The aim is to find which of 16 films that contain sulfur has a work function of 5.9 eV, to within 0.1 eV. The work function is calculated for one candidate at a time with PBE in the unnamed code. The mean nearest-neighbour distance of each candidate is known from earlier calculations and is listed below.

\begin{tabular}{lrrr}
\hline
candidate & crystal structure & film & mean nearest-neighbour distance (Å) \\
\hline
MgHgS2(110) & P4/mmm & 10.9 Å & 2.6371 \\
Zr3Te2S(10-10) & R32 & 9.2 Å & 2.7112 \\
Ir5S2O8(100) & – & 11 Å, S at the surface & 2.0070 \\
CoMo2S4(110) & C2/m & 9.2 Å & 2.3001 \\
Hf3V3S4O8(110) & – & 7 Å, S at the surface & 2.0043 \\
TiS(10-10) & – & 8 Å, S at the surface & 2.3981 \\
V2SO3(100) & – & 9 Å, S at the surface & 1.9164 \\
TeS2(001) & – & 10 Å, S at the surface & 2.5811 \\
Pb3Se2S(001) & Immm & 6.5 Å & 2.9751 \\
NaY2ScS4(010) & C2/m & 5.8 Å & 2.6253 \\
Ni3S2(0001) & R32 & 7.1 Å & 2.2154 \\
YbS(001) & rock salt & 17.0 Å & 2.7608 \\
Cu3SO2(101) & – & 8 Å, S at the surface & 1.9639 \\
CuAsS(010) & Pnma & 3.8 Å & 2.2266 \\
RuS2(001) & Pnnm & 3.6 Å & 2.2094 \\
Sn2SeS(11-20) & R-3m & 6.3 Å & 2.8093 \\
\hline
\end{tabular}

The choice is guided by earlier results for films that contain sulfur, in which a larger mean nearest-neighbour distance usually accompanies a smaller work function.

Ni3S2(0001) is taken first, and its work function is 5.3 eV.

Since the result is below the target, Hf3V3S4O8(110) is chosen next for its smaller mean nearest-neighbour distance of 2.0043 Å. Its result is 6.0 eV.

This is the crystal that was sought, and the search ends here.